# Finding the biaxial strain in the (100) plane that gives GeO2 (rutile) a chosen Poisson's ratio

At what biaxial strain in the (100) plane does the Poisson's ratio of GeO2 (rutile) come to 0.2401, give or take 0.0010? This search answers the question with PBEsol calculations run in Quantum ESPRESSO. Runs are available at 0, +1.5, +3 and +4.5 % and at no other settings.

Starting at 0 %, we get a result of 0.2595. With the first run at a limit of the range and its value too high, the remaining choices all lie on one side. The run at +3 % yields 0.2406. With this result inside the tolerance, we stop after two runs.